**Finding the right biaxial strain in the (0001) plane for the strain normal to the plane of Al6PN5 (P3m1)**

At what biaxial strain in the (0001) plane does the strain normal to the plane of Al6PN5 (P3m1) reach -0.8 %, within 0.2 %? Calculations with PBEsol in VASP answer the question. The calculations could be run only at -2, -1, +1 and +2 %.

We start at -2 %. The result is 1.6 %. The result is too high. Basic physics says that a crystal that is stretched in a plane usually gets thinner across it. This makes -1 % the sensible next setting. It returns 0.6 %. A straight line through the last two runs reaches the target at about +0.4 %. The nearest available setting is +1 %, which gives -0.7 %. That is within the tolerance, so the search ends here.